## Effect of pressure on the minimum direct gap of BN (P6_3/mmc), with a target value in view

I search for the pressure that brings the minimum direct gap of BN (P6_3/mmc) to 3.123 eV ± 0.030 eV, calculating with PBEsol in PySCF 2.15.1. Structures had been relaxed with rev-vdW-DF2 prior to these runs. Runs are available at 0, 1, 2 and 4 GPa and at no other settings.

The first run, at 0 GPa, gives 3.437 eV. My first run used the setting at one end of the range, and its result came out too high. That leaves only settings on one side, so I ran 1 GPa next, which gives 3.316 eV.

Drawing a straight line through the last two results puts the target near 2.6 GPa. At 2 GPa, the nearest setting, I obtain 3.216 eV. Right direction, but too short a step. I continue to 4 GPa and get 3.071 eV. I stop here without a hit. The target, 3.123 eV, falls between the results for the adjacent settings 2 GPa and 4 GPa, and neither result is close enough. I record 4 GPa as the closest, with 3.071 eV, and a linear estimate of about 3.3 GPa for the point where 3.123 eV would be reached.